We sought the crystal among 14 crystals of space group Cm whose bulk modulus is 70.0 GPa, within 6.0 GPa. The bulk modulus was calculated for one candidate at a time with MACE-MPA-0 in MACE 0.3.16.

Earlier calculations provide the mean nearest-neighbour distance for every candidate. These values are given in the following table.

```
candidate    mean nearest-neighbour distance (Å)
ScBSb2                                    2.3555
Sc3GaIn2N6                                2.0727
Al6AsP5                                   2.3221
Si4Ge3Sn2C                                2.2873
Al2InBAs4                                 2.3328
Ti4SN4O                                   1.9230
MgZn2CdS4                                 2.4009
ZnCdHg2S4                                 2.4697
FeCoNi2B4                                 1.9500
TiMoH                                     1.8534
AlGaBi2                                   2.7693
Gd2AlGaO6                                 1.9607
AlGaInSb2As                               2.6038
MnSiCO                                    1.8750
```

In earlier results for crystals of space group Cm, crystals whose mean nearest-neighbour distance is larger mostly have a lower bulk modulus. We rely on this trend when selecting candidates.

MnSiCO was calculated first and gave a bulk modulus of 166.9 GPa. The last result exceeded the target. We therefore moved to a larger mean nearest-neighbour distance and calculated Al6AsP5 (2.3221 Å), obtaining 77.2 GPa. A straight line through the last two results puts the target at a mean nearest-neighbour distance of about 2.3580 Å. Of the remaining candidates, ScBSb2 comes nearest, at 2.3555 Å, and it gave 42.4 GPa. With the result below the target, we turned to Al2InBAs4, whose mean nearest-neighbour distance of 2.3328 Å is smaller. It yielded 66.5 GPa. It is therefore the crystal that was looked for. The search required four runs.